Young's modulus among crystals of space group P3m1 that contain sulfur

Task: among 11 crystals of space group P3m1 that contain sulfur, find one with a Young's modulus of 46.0 GPa, within 2.0 GPa. Each candidate is calculated in turn with PBE in Quantum ESPRESSO. The table below gives the formation energy for each candidate. The values come from earlier calculations.

| candidate | formation energy (eV/atom) |
|---|---|
| ZnCdHgS3 | −0.515 |
| MgZn2CdS4 | −0.915 |
| Mg3Se2S | −1.301 |
| MgZn2HgS4 | −0.783 |
| BeCd2SeS2 | −0.652 |
| MgCdSeS | −0.983 |
| Zn2CdHgS4 | −0.583 |
| Ca2Zn2SeS3 | −1.267 |
| Zn4TeSe2S | −0.627 |
| Be3HgS4 | −0.716 |
| CaZnCdS3 | −1.056 |

We choose by formation energy. For crystals of space group P3m1 that contain sulfur, a higher formation energy has mostly gone with a higher Young's modulus.

We begin with BeCd2SeS2 and get 56.5 GPa. Above the target. The next candidate, MgZn2HgS4, has a lower formation energy of −0.783 eV/atom. It gives 59.8 GPa. The rule of thumb did not hold for MgZn2HgS4. Its result moved away from the target. The formation energy is not all that counts. The search goes on. With the result too high, we chose MgZn2CdS4, whose formation energy of −0.915 eV/atom was lower. Its calculation gave 62.2 GPa. This is further from the target, not closer. So the formation energy is not the only factor. We go on with the search after MgZn2CdS4. To bring the result down, a crystal with a lower formation energy is needed, and CaZnCdS3, with a formation energy of −1.056 eV/atom, gives 22.1 GPa. The last two results give a straight line. The target lies at a formation energy of about −0.972 eV/atom. Of the candidates left, MgCdSeS is closest (−0.983 eV/atom). It gives 44.4 GPa. So this is the crystal we wanted. It meets 46.0 GPa.